The aim was to find the strain along [001] under uniaxial stress at which the transverse strain of LaScNb2O8 (I-4) reached 0.7 %, within 0.1 %. This was done with PBEsol calculations in VASP. Runs were possible at -3, -1.5, +1.5 and +3 % and at no intermediate or further settings.

The first run, at +1.5 %, gave −0.3 %.

Because a crystal that is stretched in one direction usually shrinks across it, and the value obtained so far was too low, the appropriate next setting was −3 %. It gave 0.7 %. The search was therefore finished, having reached 0.7 % within the tolerance.